Search over strain along [001] under uniaxial stress for a set transverse strain in Cu5Pt (Cmmm)

This brief seeks the strain along [001] under uniaxial stress that brings the transverse strain of Cu5Pt (Cmmm) to -0.399 % within 0.080 %, using MEAM in LAMMPS 22 Jul 2025. Only the following settings can be calculated: -2, -1, +1 and +2 %.

The first run, at -2 %, gives 0.873 %.

The value so far is too high. Since a crystal that is stretched in one direction usually shrinks across it, the next setting is -1 %, which gives 0.430 %.

From the last two runs, a linear estimate places the target at roughly +0.9 %. The run at +1 %, the nearest setting, yields -0.414 %.

That meets the target of -0.399 % within the tolerance, and the search stops after three runs.

Each run mentioned above appears in the following table, earliest first.

| strain (%) | transverse strain (%) |
|---|---|
| -2 | 0.873 |
| -1 | 0.430 |
| 1 | -0.414 |